YAl3 (Cu3Au type): adjusting share of Al replaced by In to reach a given density

We looked for the share of Al replaced by In that brings the density of YAl3 (Cu3Au type) to 7.406 g/cm³ (tolerance 0.200 g/cm³), calculating with PET-MAD-S 1.6 in UPET 0.3.1. The settings open to us are limited to 0, 16.7, 66.7, 83.3 and 100 %.

The first run, at 66.7 %, gives 6.338 g/cm³. The value lies below the target, so a second point at 0 % was calculated to fix the direction. It gives 3.673 g/cm³.

Drawing a straight line through the last two results suggests about 93 %. The nearest setting we can use is 100 %, giving 7.332 g/cm³. That is within the tolerance of the target, so the search stops here.